A crystal with a chosen bulk modulus among crystals of space group P6_3/mmc

I looked for a crystal with a bulk modulus of 200 GPa, within 10 GPa, among 12 crystals of space group P6_3/mmc, working through them one at a time with PBEsol in the unnamed code. For each candidate, the volume per atom is known from earlier calculations. Here they are:

```
candidate,volume per atom (Å³)
InTlS2,23.325
Nb2GaC,14.175
C,5.625
ScInCu,18.149
LiAgGe,16.351
Ca3BPO3,16.088
MoB2,9.009
Ba2Mn2As2O,23.047
ZrInNi2,15.597
ThHg2,24.903
CeNiAs,18.523
ThPt3,18.328
```

The choice was guided by earlier results for crystals of space group P6_3/mmc, where those with a larger volume per atom mostly have a lower bulk modulus.

My first choice was ScInCu, and its bulk modulus turned out to be 90 GPa.

Being too low, the result pointed to a crystal with a smaller volume per atom. That was Nb2GaC, at 14.175 Å³, with a result of 194 GPa.

This is therefore the crystal the search was meant to find, reached after two runs.